## Which of the films that contain tungsten has the wanted surface energy

Which of 11 films that contain tungsten has a surface energy of 1.53 J/m², within 0.09 J/m²? The surface energy is calculated for one candidate at a time. The calculations use PET-OMat-S in UPET. The mean nearest-neighbour distance of every candidate is known from earlier calculations. Here they are.

```json
[
  {"candidate": "WMoN2(11-20)", "crystal structure": "P3m1", "film": "4.3 Å", "mean nearest-neighbour distance (Å)": 1.99},
  {"candidate": "CrWMo2N4(11-20)", "crystal structure": "P-3m1", "film": "5.6 Å", "mean nearest-neighbour distance (Å)": 2.02},
  {"candidate": "NbWMoSi6(100)", "crystal structure": "Fmm2", "film": "6.8 Å", "mean nearest-neighbour distance (Å)": 2.57},
  {"candidate": "WMo2(100)", "crystal structure": "Fmmm", "film": "7.8 Å", "mean nearest-neighbour distance (Å)": 2.64},
  {"candidate": "Nb2W5(001)", "crystal structure": "C2/m", "film": "5.2 Å", "mean nearest-neighbour distance (Å)": 2.62},
  {"candidate": "AlWN2(11-20)", "crystal structure": "P3m1", "film": "7.4 Å", "mean nearest-neighbour distance (Å)": 1.89},
  {"candidate": "TaW2Si6(100)", "crystal structure": "C2/m", "film": "7.9 Å", "mean nearest-neighbour distance (Å)": 2.57},
  {"candidate": "Tl2WCl6(110)", "crystal structure": "Fm-3m", "film": "10.7 Å", "mean nearest-neighbour distance (Å)": 2.59},
  {"candidate": "NbW8(100)", "crystal structure": "I4/mmm", "film": "9.5 Å", "mean nearest-neighbour distance (Å)": 2.66},
  {"candidate": "AlWAs(110)", "crystal structure": "I4mm", "film": "11.6 Å", "mean nearest-neighbour distance (Å)": 2.62},
  {"candidate": "TaWMoP3(11-20)", "crystal structure": "P3m1", "film": "4.8 Å", "mean nearest-neighbour distance (Å)": 2.42}
]
```

Earlier results for films that contain tungsten show a trend. Those with a larger mean nearest-neighbour distance mostly have a higher surface energy. This guides the choice. Start with Nb2W5(001). The calculation gives 3.21 J/m². Too high. The next candidate needs a smaller mean nearest-neighbour distance. That is CrWMo2N4(11-20), at 2.02 Å. Its result is 1.91 J/m². That is too high. So the next crystal should have a smaller mean nearest-neighbour distance. The choice is AlWN2(11-20), with a mean nearest-neighbour distance of 1.89 Å. It gives 1.55 J/m². The search ends here. This crystal is the one sought.